Among 14 films that contain tellurium, we seek one whose electron affinity equals 2.40 eV within 0.10 eV. The electron affinity is computed with PBE in SIESTA, for a single candidate per run.

Previous calculations provide the mean nearest-neighbour distance of all candidates, and we summarise them in the table that follows.

```
candidate,crystal structure,film,mean nearest-neighbour distance (Å)
NaBiTe2(11-20),R-3m,4.5 Å,2.9670
Zn4CdTe5(100),I-4m2,8.9 Å,2.6758
Hf3Sn3Te2S10(110),–,"8 Å, Te at the surface",2.5149
ZnTe(110),zinc blende,6.6 Å,2.6710
Pb2TeS(110),P4/mmm,6.3 Å,2.9048
Hg2TeSe(11-20),P3m1,6.9 Å,2.7091
K4Na2Te3(110),–,"8 Å, K at the surface",3.2257
Ga2Te5(100),I4/m,7.9 Å,2.6944
MgSnTeC(11-20),–,"8 Å, Te at the surface",2.3193
Na2Te(110),–,"8 Å, Na at the surface",3.0998
Na6SiTe(11-20),P-6m2,5.3 Å,2.9889
Sc2Te2Se(11-20),P-6m2,4.4 Å,2.7098
BaTe(110),rock salt,9.8 Å,3.3995
AlCuTe2(110),I-42d,8.6 Å,2.6023
```

Among films that contain tellurium, a larger mean nearest-neighbour distance mostly goes with a smaller electron affinity, as earlier results show. We use this to choose which candidate to calculate.

Run 1: Pb2TeS(110), which gives 3.53 eV. We are above the target and go to a larger mean nearest-neighbour distance: the calculation for Na2Te(110), with a mean nearest-neighbour distance of 3.0998 Å, yields 2.35 eV. This value matches the target of 2.40 eV, so the crystal is the one sought, and we stop here.